This section searches 11 crystals of four elements for a formation energy of -2.44 eV/atom, with a tolerance of 0.10 eV/atom. We compute the formation energy of one candidate after another with MACE-MPA-0 in MACE 0.3.16.

Earlier calculations give the mean nearest-neighbour distance of each candidate, as the following table lists.

| candidate | mean nearest-neighbour distance (Å) |
|---|---|
| BaCaCd2O4 (P4/mmm) | 2.336 |
| Zr2GeSnO8 (Amm2) | 1.983 |
| TaNb3Ga4O16 (I-42m) | 1.993 |
| HfSi4Ge3O16 (P1) | 1.679 |
| Sr4NbRhO8 (C2/m) | 2.153 |
| Ga2Fe3Co3Ir2 (P4mm) | 2.513 |
| TaSnPb2O6 (Fm-3m) | 2.206 |
| AgAuSeS (R3m) | 2.463 |
| Nb2NiPtSi2 (P2_1/m) | 2.439 |
| EuCd2SbAs (P-3m1) | 2.898 |
| Sr2TiNbO6 (P4/mmm) | 2.146 |

Within crystals of four elements, a crystal with a larger mean nearest-neighbour distance mostly also has a higher formation energy, according to earlier results. The choice of the next candidate rests on this.

We begin with TaSnPb2O6, which gives -1.85 eV/atom. Too high a value calls for a smaller mean nearest-neighbour distance. With 1.993 Å, TaNb3Ga4O16 fits, and its calculation yields -2.43 eV/atom. Here the result agrees with the target of -2.44 eV/atom, which identifies this crystal as the one sought.